**Tuning the density of states near the Fermi level of Pd (fcc) through the biaxial strain in the (001) plane**

My goal was a density of states near the Fermi level of 2.095 states/eV per atom for Pd (fcc), within 0.006 states/eV per atom, by adjusting the biaxial strain in the (001) plane. I did the calculations in SIESTA 5.4.2 at the PW91 level. Any run I do has to be at one of -3, -2, -1 and 0 %, as no other settings are possible.

My first run, at 0 %, gave 2.213 states/eV per atom. The value from my first run was too high, and that run had used the last setting available in that direction. That left one side only, so I tried -2 % and got 2.154 states/eV per atom. Still not far enough, so I pushed on to -3 %, which gave 2.093 states/eV per atom. This meets the target of 2.095 states/eV per atom within the tolerance, and I ended the search after three runs. Interpolating between the runs, exactly 2.095 states/eV per atom would be reached at about -2.97 %.